On the formation energy of crystals of space group P2_1/c and the choice of a crystal with a set value

The question is which of 10 crystals of space group P2_1/c has a formation energy of -2.9273 eV/atom, within 0.1000 eV/atom. The formation energy is calculated with PBE in Quantum ESPRESSO, one candidate at a time.

For each candidate, the mean nearest-neighbour distance had already been calculated. These values are as follows.

| candidate | mean nearest-neighbour distance (Å) |
|---|---|
| TiGeO4 | 1.9204 |
| NiPdGe2 | 2.4332 |
| LaAgTeSe | 2.7856 |
| HfSiO4 | 1.8404 |
| CuAgS2 | 2.3142 |
| HfTiO4 | 1.9862 |
| HfNbO4 | 2.0593 |
| PdBi | 2.8936 |
| TiNbO4 | 2.0040 |
| TiWO4 | 1.9889 |

The choice was guided by earlier results for crystals of space group P2_1/c, in which a larger mean nearest-neighbour distance usually accompanied a higher formation energy.

The search begins with NiPdGe2, which gives -0.3377 eV/atom.

The result lies above the target, and the search moves to a smaller mean nearest-neighbour distance. For HfSiO4 (1.8404 Å) the calculation yields -2.9314 eV/atom.

Its result meets the target of -2.9273 eV/atom within the tolerance, which identifies it as the crystal sought.